Sifting through crystals that contain gallium in pursuit of a given minimum direct gap

Here the search runs over 12 crystals that contain gallium: the aim is a minimum direct gap of 2.5 eV, within 0.1 eV, and each candidate is calculated on its own with PBE+D3(BJ) in Quantum ESPRESSO. Before any of these values were calculated, the structures were relaxed using PBEsol. The table below gives the mean atomic mass, already known, for each of the candidates.

```
candidate          mean atomic mass (u)
Al3GaSb4 (P-43m)                     80
AlGaO3 (R3c)                         29
AlGaIn2S6 (P-6m2)                    52
AlGa2InP4 (P-4m2)                    51
Ga3In2P5 (R3m)                       59
GaP (zinc blende)                    50
Ga3In2P5 (C2)                        59
Al2GaP2N (Imm2)                      33
AlGa2InO6 (Cm)                       38
Ga3In2N5 (C2)                        51
GaAlN2 (R3m)                         31
Ga2CdTe4 (I-4)                      109
```

Previous results for crystals that contain gallium suggest a useful rule: where the mean atomic mass is higher, the minimum direct gap is mostly smaller. The search makes use of this.

For Ga3In2N5, the first crystal calculated, the minimum direct gap is 0.7 eV. The last result is too low. Going to a lower mean atomic mass means AlGaO3, with 29 u, and its result is 4.1 eV. Joining the last two results with a straight line gives a mean atomic mass of about 39 u for the target, and among the remaining crystals AlGa2InO6 (38 u) lies nearest. Its result is 2.5 eV. This crystal is the one the search set out to find.